### Matching a required band gap within crystals that contain thallium

Out of 10 crystals that contain thallium, I want one whose band gap comes to 2.3 eV within 0.1 eV. The calculations use PBE in CP2K 2026.2, and I do them for one candidate at a time. The geometries come from an earlier relaxation with r2SCAN.

For each candidate I already have the mean atomic mass:

| candidate | structure | mean atomic mass (u) |
|---|---|---|
| InTlSe2 | I4/mcm | 119.29 |
| TiTl2F6 | P-3m1 | 63.40 |
| TlSbO3 | R-3 | 74.83 |
| TlI | Cmcm | 165.64 |
| Tl2SnAs2S6 | P-3 | 79.06 |
| MgTlBi | P4/nmm | 145.89 |
| TlHgCl3 | cubic perovskite | 102.26 |
| Tl6SiGeF14 | Cmmm | 72.41 |
| GaInTl2Se4 | I-42m | 113.65 |
| CsTlCl3 | Fm-3m | 88.73 |

Earlier results for crystals that contain thallium show that those with a higher mean atomic mass mostly have a smaller band gap. This relation guides the choice among the candidates.

I began with TlHgCl3. Its band gap comes out as 0.0 eV. Below the target, so next comes TiTl2F6, whose mean atomic mass is lower at 63.40 u. It gives 3.8 eV. A straight line through the last two results puts the target at a mean atomic mass of about 78.74 u. Of the remaining candidates, Tl2SnAs2S6 comes nearest (79.06 u), and it gives 0.9 eV. A straight line through the last two points gives a target mean atomic mass of roughly 71.50 u. Among those left, Tl6SiGeF14 is closest at 72.41 u, and its result is 3.5 eV. A linear estimate from the last two results points to a mean atomic mass near 75.48 u. The closest remaining crystal is TlSbO3, at 74.83 u, which gives 2.5 eV. After five runs, I have no candidate to propose. The results and the rule I followed point to a mean atomic mass between 74.83 u and 79.06 u for the wanted crystal, yet every untried candidate lies outside that range. Of the crystals computed, TlSbO3 came closest, with 2.5 eV.